### InAg6Sn (P4/mmm): biaxial strain in the (001) plane required for a target density

Search over the biaxial strain in the (001) plane for InAg6Sn (P4/mmm), target density 10.498 g/cm³, tolerance 0.005 g/cm³. Method LDA, program VASP 6.6.1. Runs can be set up at 0, +1, +2 and +3 %. Intermediate settings are not possible.

At 0 % the first run gives 10.535 g/cm³. Current value: too high. Since stretching a crystal usually lowers its density, the next setting is +2 %. Result: 10.470 g/cm³.

A linear estimate gives about +1.1 %. Run at +1 %, nearest possible: 10.499 g/cm³. The target was 10.498 g/cm³, and this result is within tolerance. Done.